### Picking a crystal from crystals of space group P3m1 that contain tin by its maximum zone-centre phonon frequency without LO shift

This page records a search among 11 crystals of space group P3m1 that contain tin for a maximum zone-centre phonon frequency without LO shift of 256.97 cm⁻¹ (tolerance 20.00 cm⁻¹). Calculations were done one by one with SevenNet-l3i5 in SevenNet.

The candidates, with their known mean atomic mass:

| candidate | mean atomic mass (u) |
|---|---|
| TiSi3SnC3 | 35.9 |
| MgSnAs2 | 73.2 |
| In2CoSn | 101.8 |
| Si2GeSnC2 | 45.3 |
| Si2SnPbC2 | 67.7 |
| ZnSnO2 | 54.0 |
| MgSnP2 | 51.2 |
| ZnCdNiSn | 88.8 |
| GeSn2C5 | 46.3 |
| GeSnPb2 | 151.4 |
| MgSnN2 | 42.8 |

In earlier results for crystals of space group P3m1 that contain tin, the maximum zone-centre phonon frequency without LO shift is mostly lower when the mean atomic mass is higher. This trend guides the choice.

The search starts at GeSnPb2, whose maximum zone-centre phonon frequency without LO shift is 207.05 cm⁻¹.

That is too low, so next is a crystal with a lower mean atomic mass: In2CoSn, with 101.8 u. It gives 225.62 cm⁻¹.

Below the target, so I went to a lower mean atomic mass. ZnCdNiSn (88.8 u) gives 243.84 cm⁻¹.

This is the crystal I was looking for, so the search ends here.